We want to find the biaxial strain in the (0001) plane that brings the mean nearest-neighbour distance of Ga2PN (P3m1) to 2.102 Å, give or take 0.002 Å, using PBE in Quantum ESPRESSO. Runs can be done at -3, -1.5, 0, +1.5 and +3 %, but not at any setting in between or beyond.

At 0 %, the first result is 2.090 Å. So far the value is too low. Since stretching a crystal usually moves its atoms apart, the next setting to try is +3 %, which gives 2.112 Å. A linear estimate from the last two runs points to about +1.6 %. We use +1.5 %, the nearest setting we can run, and obtain 2.101 Å. That falls close enough to 2.102 Å, and the search is done.

The runs discussed so far are summarised below in the order they were done.

```
strain (%),mean nearest-neighbour distance (Å)
0,2.090
3,2.112
1.5,2.101
```